# Matching a wanted band gap within crystals that contain germanium

Among 11 crystals that contain germanium, find one with a band gap of 0.8 eV (tolerance 0.1 eV). Calculations: RPBE in GPAW, one candidate per run.

Here are the candidates with their volume per atom, taken from earlier calculations:

```
candidate              volume per atom (Å³)
SiGeSn2 (P-4m2)                       29.70
MoGe2 (Pnma)                          16.26
Si5GeC6 (P31m)                        11.01
Si2GeSn3 (Imm2)                       29.27
SiGe (wurtzite)                       22.55
Si4GeSn (P3m1)                        23.85
Si7Ge (Amm2)                          21.27
Ru4Si3Ge (R3)                         13.85
Ge2TeS (P4/mmm)                       24.59
TiPtGe (half-Heusler)                 18.23
SiGe3 (P3m1)                          23.51
```

Earlier results for crystals that contain germanium show that a larger volume per atom mostly goes with a smaller band gap, which guides the choice here.

SiGe goes first and gives a band gap of 0.4 eV.

As the value fell short of the target, Si7Ge, whose volume per atom is smaller at 21.27 Å³, was calculated next and gave 0.6 eV.

Linear estimate: the target sits at a volume per atom near 19.99 Å³. Of the remaining candidates, TiPtGe (18.23 Å³) is closest, giving 0.9 eV.

This crystal fits, so the search stops.